Which of 12 crystals of space group Pmm2 has a volume per atom of 13.45 Å³, within 0.50 Å³? The volume per atom is calculated with PBEsol in VASP 6.6.1, one candidate at a time. Known values of mean atomic mass for the candidates are listed below.

| candidate | mean atomic mass (u) |
|---|---|
| Ti3NbSi2C2 | 39.59 |
| Al6Sb3AsP2 | 55.34 |
| CsTiSeO | 68.94 |
| TaNbSe5 | 95.53 |
| In6As4PN | 86.13 |
| AgAu2Sn | 155.13 |
| YSc3AlInN6 | 37.47 |
| CoCu4Ag3 | 79.59 |
| Al3Ga3As2P4 | 46.99 |
| KLaHfTiO6 | 50.04 |
| HfTi3Si8 | 45.56 |
| Sc5Nb | 52.95 |

In earlier results for crystals of space group Pmm2, the mean atomic mass and the volume per atom mostly rise together: a higher mean atomic mass comes with a larger volume per atom. The search uses this. The search starts with TaNbSe5, which gives 30.86 Å³. A value above the target calls for a lower mean atomic mass. The choice is YSc3AlInN6, whose mean atomic mass is 37.47 u, and its result is 11.60 Å³. A straight line through the two most recent points reaches the target at a mean atomic mass of roughly 43.05 u. The nearest candidate left is HfTi3Si8, at 45.56 u, and its result is 14.43 Å³. A linear estimate places the target at a mean atomic mass of about 42.76 u. Among those not yet calculated, Ti3NbSi2C2 comes closest with 39.59 u. It yields 13.49 Å³. The result matches the target of 13.45 Å³ within the tolerance. This crystal is the one looked for.